**Target lattice parameter c of Zr2TiO6 (Immm): scan over pressure**

The question was at which pressure the lattice parameter c of Zr2TiO6 (Immm) would come to 10.606 Å, with a tolerance of 0.006 Å. Calculations with rigid-ion Morse in LAMMPS 22 Jul 2025 were used to answer it. The available settings were 0, 2.5, 5, 7.5 and 10 GPa, and no runs were made at other values.

The search began with a run at 2.5 GPa and a result of 10.633 Å. So far the value had been too high. It is established that pressure usually shortens the lattice parameters, so 5 GPa was chosen for the next run, and it gave 10.603 Å. With this result inside the tolerance, the search was complete after two runs.